Target: lattice parameter c of Al2Ga5SbAs6 (R3m) at 70.0285 Å ± 0.1000 Å. Variable: pressure. Method GFN1-xTB, program tblite. Runs are available only at 0, 2, 4, 6 and 8 GPa.

Run 1, at 4 GPa: 68.6522 Å. The result is too low, and pressure usually shortens the lattice parameters. That points to 2 GPa, which was run next and gives 69.2718 Å. A line through the last two results gives about -0.4 GPa. Nearest setting is 0 GPa, result 69.9886 Å. This is within the tolerance around the target of 70.0285 Å, so the search ends here after three runs.